## Matching a wanted substitution energy among gallium-doped crystals

Our task is to find, among 13 gallium-doped crystals, a crystal whose substitution energy is 0.903 eV, within 0.100 eV. Each candidate is calculated in turn with SevenNet-0, using SevenNet.

For each candidate, the table lists the change in volume per atom from earlier calculations.

```
candidate	crystal structure	defect	change in volume (%)
Si3Ge3N8	R3	Ga-doped, cell of 28 atoms	2.373
MgCdS2	R-3m	Ga-doped, cell of 28 atoms	-0.902
HfNi2Si2	I4/mmm	Ga-doped, cell of 25 atoms	0.891
B13C2	R-3m	Ga-doped, cell of 60 atoms	2.242
Si10GeSn5	P2	Ga-doped, cell of 32 atoms	-1.269
RhSn2	I4/mcm	Ga-doped, cell of 24 atoms	-1.248
In2SbAs	R3m	Ga-doped, cell of 28 atoms	-1.485
Sc2Al	P6_3/mmc	Ga-doped, cell of 36 atoms	0.188
TiTaAl2	P4/mmm	Ga-doped, cell of 32 atoms	-0.168
CaCdC2O6	R-3	Ga-doped, cell of 40 atoms	3.409
CaHg	CsCl type	Ga-doped, cell of 32 atoms	-0.493
Sn4SeS7	R3m	Ga-doped, cell of 24 atoms	-2.012
Si7Ge	Cm	Ga-doped, cell of 32 atoms	0.135
```

We let earlier results for gallium-doped crystals guide the choice. In those, a larger change in volume per atom mostly came with a higher substitution energy.

The search opens with Ga-doped In2SbAs. Its substitution energy is -0.027 eV. The value lies below the target. Moving to a larger change in volume per atom, we calculate Ga-doped Si7Ge, whose change in volume per atom is 0.135 %, and get 0.155 eV. Since we are below the target, we choose a crystal with a larger change in volume per atom. Ga-doped HfNi2Si2, at 0.891 %, gives 0.945 eV. That is close enough to the target of 0.903 eV, so this crystal is our answer.